This section describes a search for the share of As replaced by P that brings the lattice parameter b of Al5GaAs6 (Pmm2) to 11.76 Å, with a tolerance of 0.02 Å. All runs use PET-OMat-S in UPET. Runs are possible at the following settings only: 0, 16.7, 50, 83.3 and 100 %.

Starting at 0 %, the first result is 12.17 Å. With the first run made at a limit of the range and its value too high, settings on only one side are left for consideration. 50 % is selected next. The result is 11.92 Å.

From a linear estimate based on the last two results, the target is expected near 82 %. The closest setting that can be used is 83.3 %, where 11.77 Å is obtained. This is within the tolerance around the target of 11.76 Å, and the search is ended after three runs.

A complete record of the runs is given in the following table, ordered as they were performed.

| share replaced (%) | b (Å) |
|---|---|
| 0 | 12.17 |
| 50 | 11.92 |
| 83.3 | 11.77 |